For WMoTeSe3 (P3m1), which pressure brings the lattice parameter c to 12.549 Å, within 0.020 Å? We calculate it with PBE+D3(BJ), using VASP 6.6.1. Any run has to use one of 0, 1.5, 3 and 4.5 GPa. Settings in between are not available.

Run one, at 3 GPa: 12.655 Å. We are too high at the moment. We know that pressure usually shortens the lattice parameters. That points to 4.5 GPa, which gives 12.537 Å. The search ends at 4.5 GPa with 12.537 Å, after two runs. An interpolation between the runs puts the exact target, 12.549 Å, near 4.35 GPa.